This report tracks a search for the biaxial strain in the (100) plane that brings the strain normal to the plane of Si3GeO8 (C2/m) to 1.510 % within 0.300 %, using PET-MAD-S 1.6 in UPET. At present, runs can be done only at -3, -1.5, +1.5 and +3 %.

Run 1 at -3 % gives 2.970 %. It is known that a crystal that is stretched in a plane usually gets thinner across it. With the value too high, the next setting is +1.5 %, and it gives -1.323 %. A linear estimate from the last two runs puts the target near -1.5 %. We run at -1.5 %, the closest available setting, and get 1.439 %. This is within tolerance of the target, so the search ends.